### Tuning the electron affinity of MoSe2 (P6_3/mmc) through the number of layers

For MoSe2 (P6_3/mmc), the number of layers is varied until the electron affinity reaches 3.77 eV within 0.02 eV, with each run calculated by LDA in CP2K. At settings other than 1, 2, 3 and 4 layers, no runs could be done.

Starting at 2 layers gives a value of 4.02 eV. Too high so far, and with only one run the direction is not known. A second run at 1 layer gives 3.76 eV. The difference from the target is within the tolerance, and the search was complete after two runs.